The minimum direct gap of Y4AsClO4 (P2/m) as a function of the strain along [010] under uniaxial stress

The task is to find the strain along [010] under uniaxial stress that brings the minimum direct gap of Y4AsClO4 (P2/m) to 1.33 eV, within 0.01 eV. Each run is a calculation with RPBE in Quantum ESPRESSO. A prior relaxation with r2SCAN provided the crystal structures. Only the settings -1, -0.5, 0, +0.5 and +1 % can be computed. Values between them are not available.

At +1 %, the starting point, the value is 1.49 eV.
The value from the first run is too high. That run used the outermost setting, so nothing lies further in that direction. We therefore turn to 0 %, and obtain 1.41 eV.
A straight line through the last two runs reaches the target at about −1.00 %. The nearest available setting is −1 %. It gives 1.33 eV.
This is within the tolerance. No further run is needed.